Among 10 crystals of space group P-62m, we look for one with an elastic constant C33 of 420.8 GPa, within 7.0 GPa, calculating each candidate separately with SevenNet-0 in SevenNet 0.13.0. Below, the mean nearest-neighbour distance of each candidate is given as found in earlier calculations.

| candidate | mean nearest-neighbour distance (Å) |
|---|---|
| ThAlRh | 2.82 |
| Fe6Ge2B | 2.29 |
| ThCs2F6 | 2.51 |
| TaNb5C3N3 | 2.20 |
| ThK2F6 | 2.43 |
| Ni6Si2Ge | 2.36 |
| ThRb2F6 | 2.47 |
| Zr6TiTe2 | 2.90 |
| ThNa2F6 | 2.30 |
| Zr3Cu4Pb2 | 2.61 |

The choice here is guided by earlier results for crystals of space group P-62m: a larger mean nearest-neighbour distance mostly comes with a lower elastic constant C33.

Calculating Zr6TiTe2 first gives an elastic constant C33 of 101.5 GPa.

The value falls short of the target, so the next choice is TaNb5C3N3, whose mean nearest-neighbour distance is smaller at 2.20 Å. Its result is 424.7 GPa.

This crystal meets the target within the tolerance, which ends the search after two runs.